Among 12 crystals that contain magnesium, a crystal is sought whose elastic constant C11 is 167 GPa ± 8 GPa. Candidates are calculated one by one with SevenNet-l3i5 in SevenNet.

For each candidate, the mean nearest-neighbour distance is available from earlier calculations. The values are these:

| candidate | mean nearest-neighbour distance (Å) |
|---|---|
| MgHfZn3O6 (R3m) | 2.02 |
| MgCd2Hg3Se6 (P3m1) | 2.68 |
| SrMgGe (half-Heusler) | 3.06 |
| Mg2TeS (P4/mmm) | 2.80 |
| Mg4ZnO5 (I4/m) | 2.12 |
| MgSc3C (Pm-3m) | 2.49 |
| MgSnAs2 (R3m) | 2.61 |
| Ca6MgTl (R-3m) | 3.49 |
| MgAlInO4 (R3m) | 1.96 |
| Mg4Zn3O7 (R-3m) | 2.14 |
| MgHg2Te2Se (I-4m2) | 2.78 |
| Mg2GeSnSe6 (R3) | 2.63 |

For crystals that contain magnesium, earlier results indicate that the elastic constant C11 is mostly lower where the mean nearest-neighbour distance is larger. The search uses this as a guide. The first run, on Ca6MgTl, yields 30 GPa. The result falls short of the target. The next candidate has a smaller mean nearest-neighbour distance: Mg2TeS (2.80 Å), giving 99 GPa. A linear estimate gives about 2.12 Å for the mean nearest-neighbour distance required. Among the candidates not yet calculated, Mg4ZnO5 is closest at 2.12 Å. Its result is 255 GPa. From a straight line through the two latest results, the mean nearest-neighbour distance sought is about 2.50 Å, so MgSc3C, whose mean nearest-neighbour distance of 2.49 Å is nearest among those remaining, is calculated next. It gives 166 GPa. The tolerance is met, and this crystal is the one looked for. The search took four runs.